**Identification of a crystal with a given band gap among crystals of space group P3m1 that contain nitrogen**

For 11 crystals of space group P3m1 that contain nitrogen, the band gap is not yet known. The crystal that reaches 0.6 eV, within 0.1 eV, is located by calculating the candidates successively with PBE0 in VASP 6.6.1. These calculations start from structures that had been relaxed with PBEsol. The candidates, together with their known mean atomic mass, are as follows:

| candidate | mean atomic mass (u) |
|---|---|
| InBPN | 43 |
| ScAl3N4 | 23 |
| Al2Ga4As5N | 60 |
| ScAl2N3 | 23 |
| YScGaN3 | 41 |
| GaBPN | 31 |
| GaInN2 | 53 |
| Al2InN3 | 35 |
| AlBPN | 21 |
| InAlN2 | 42 |
| ScAl2GaN4 | 28 |

The selection is guided by a trend found earlier for crystals of space group P3m1 that contain nitrogen: those with a higher mean atomic mass tend to have a smaller band gap. The first calculation concerns Al2InN3, and the result is 3.0 eV. This is too high, so a crystal with a higher mean atomic mass is taken next: GaInN2, whose mean atomic mass is 53 u. It gives 2.1 eV. Since the value is too high, Al2Ga4As5N is calculated next, its mean atomic mass (60 u) being higher. The result is 0.6 eV. This value agrees with the target of 0.6 eV within the tolerance, so this crystal is the one sought.